This problem asks for the thickness of a film with (111) faces that brings the density of states near the Fermi level of W (bcc) to 0.95 states/eV per atom, within 0.06 states/eV per atom. Each run is a PBEsol calculation in Quantum ESPRESSO 7.5. Calculations can be carried out only at the following settings: 3.6, 7.3, 10.9 and 14.6 Å.

Starting at 3.6 Å, the calculation gives 1.68 states/eV per atom. The first run, at the extreme setting, gave a value that was too high, which leaves only one direction open. The run at 7.3 Å comes next and yields 0.91 states/eV per atom. This lies within the tolerance of the target value, and no further runs are needed.